### Screening crystals that contain strontium by minimum direct gap

Among 13 crystals that contain strontium, we search for one whose minimum direct gap is 1.13 eV within 0.20 eV. The candidates are calculated one by one with TASK, using VASP 6.6.1. Structural relaxation was done beforehand with r2SCAN.

The table below lists the mean atomic mass of each candidate, which is already known.

| candidate | mean atomic mass (u) |
|---|---|
| SrHfO3 (R-3) | 63 |
| Sr2ZrTiO6 (P4/mmm) | 41 |
| SrMg2Sb2 (P-3m1) | 76 |
| SrF2 (P-62m) | 42 |
| SrMg2As2 (P-3m1) | 57 |
| BaSrGe (half-Heusler) | 99 |
| BaSrSi (half-Heusler) | 84 |
| SrMg2P2 (P-3m1) | 40 |
| SrCaSb (I4/mmm) | 83 |
| BaSrSn (half-Heusler) | 115 |
| SrTiO3 (R-3) | 37 |
| SrCd3O4 (Pm-3m) | 61 |
| SrGaBO4 (Pnma) | 33 |

In crystals that contain strontium, as earlier results show, the minimum direct gap mostly decreases as the mean atomic mass becomes higher. This served as our guide in the search.

For SrTiO3, the first candidate, the calculated minimum direct gap is 4.62 eV. To bring the value down, we take SrHfO3, which has a higher mean atomic mass (63 u). This gives 6.89 eV. SrHfO3 did not behave as the rule of thumb predicts, so the mean atomic mass is not all that counts. The search continues from here. Since the value is too high, the next choice is BaSrSn, with a higher mean atomic mass of 115 u. Its result is 1.03 eV. This is within the tolerance of the target value, so this crystal is the one we wanted and no further candidates need to be checked.